Finding a crystal with a wanted work function among films that contain silicon

Among 10 films that contain silicon, one with a work function of 3.959 eV, within 0.030 eV, is sought. Candidates are calculated one at a time with PBEsol in Quantum ESPRESSO 7.5. The table lists the mean nearest-neighbour distance for each candidate, taken from earlier calculations.

```
candidate,crystal structure,film,mean nearest-neighbour distance (Å)
Ru2SiGe(001),P2_1,4.8 Å,2.423
LaMnSi(100),P4/nmm,4.0 Å,2.511
Pt2Si(10-10),P-62m,16.9 Å,2.410
TaNiSi(110),half-Heusler,6.0 Å,2.369
HfTiSi4(001),P2/c,6.0 Å,2.487
CaPd2Si2(100),I4/mmm,8.3 Å,2.517
Al2Fe3Si3(100),P-1,8.4 Å,2.295
PdSi(001),Pnma,15.2 Å,2.423
ZrPtSi(001),Pnma,15.1 Å,2.554
MoSi2(0001),P6_222,8.8 Å,2.485
```

Within films that contain silicon, mean nearest-neighbour distance and work function mostly move in opposite directions in earlier results, with a larger mean nearest-neighbour distance giving a smaller work function. This guides which candidate comes next.

1. First up is CaPd2Si2(100), with a result of 4.195 eV.
2. That lies above the target. Choosing a larger mean nearest-neighbour distance leads to ZrPtSi(001), at 2.554 Å, which gives 3.956 eV.

Its result matches the target of 3.959 eV within the tolerance, and the search stops after two runs.